At which share of Ga replaced by Al does the band gap of GaN (P4_2/mnm) reach 3.7 eV, within 0.1 eV? We answer this with PBEsol calculations in the unnamed code. Keep in mind that runs are possible only at 0, 25, 50, 75 and 100 %.

The starting run at 25 % comes out at 2.2 eV. Too low. With only one point we do not yet know which way to move, so we run at 50 % and get 2.8 eV. The direction was right, the step too short. At 75 %, further on, the result is 3.1 eV. Right direction, not yet far enough. Going on to 100 % gives 3.7 eV. This is close enough to 3.7 eV, so the search is complete after four runs.